Which of the 14 lead-doped crystals reaches a substitution energy of 3.2 eV, within 0.2 eV? To answer this, PBE calculations in VASP are run for one candidate at a time. Listed below is the distance to the site's neighbours of every candidate, as obtained in earlier calculations.

```
candidate   crystal structure                                                              defect  mean distance to neighbours (Å)
CdPd5As                P4/mmm                                          Pb-doped, cell of 28 atoms                            2.675
GaInCu2O4               P-3m1                                          Pb-doped, cell of 32 atoms                            2.341
Tl                        hcp  Pb-doped, −1% biaxial strain in the (0001) plane, cell of 36 atoms                            3.531
K2NaCl3                 P-3m1                                          Pb-doped, cell of 24 atoms                            3.132
Ta2Al5Ag               P4/mmm                                          Pb-doped, cell of 32 atoms                            2.922
Al2CdTe4                  I-4                                          Pb-doped, cell of 35 atoms                            3.035
InAgSe2                 I-42d                                          Pb-doped, cell of 32 atoms                            2.824
Ba3Zr2HfO9             P4/mmm                                          Pb-doped, cell of 30 atoms                            3.021
Al2SbAs                 P-4m2                                          Pb-doped, cell of 32 atoms                            2.885
Ti5C2N3                  C2/m                                          Pb-doped, cell of 30 atoms                            2.295
AlGaO3                    R3c                                          Pb-doped, cell of 40 atoms                            2.301
NiSb2                    Pnnm                                          Pb-doped, cell of 24 atoms                            2.779
SiSn                     P3m1                                          Pb-doped, cell of 24 atoms                            2.863
AlInCdO4                  R3m                                          Pb-doped, cell of 28 atoms                            2.232
```

In earlier results for lead-doped crystals, the substitution energy is mostly lower where the distance to the site's neighbours is larger. This is used to choose the next candidate.

For Pb-doped Ti5C2N3, the first candidate, the substitution energy comes out as 9.3 eV. This is too high, so a crystal with a larger distance to the site's neighbours is next: Pb-doped K2NaCl3, with 3.132 Å. It gives 3.3 eV. Here the search stops, since this crystal meets the target within the tolerance.